Target volume per atom of AlGaPN (P3m1): search over pressure

For AlGaPN (P3m1), the pressure is to be found at which the volume per atom equals 15.468 Å³ to within 0.040 Å³. The question is answered by calculations with PBE+D3, using GPAW 26.7.0. No settings other than 0, 1.5, 3 and 6 GPa were considered in the calculations.

The value obtained in the first run, at 0 GPa, is 15.856 Å³. The next run used 3 GPa, which gave 15.452 Å³. This setting was chosen on the side indicated by physics, since pressure lowers the volume per atom and the preceding value was too high. This value lies within the tolerance, so the search was concluded after two runs. By interpolation between the runs, a value of exactly 15.468 Å³ corresponds to about 2.88 GPa.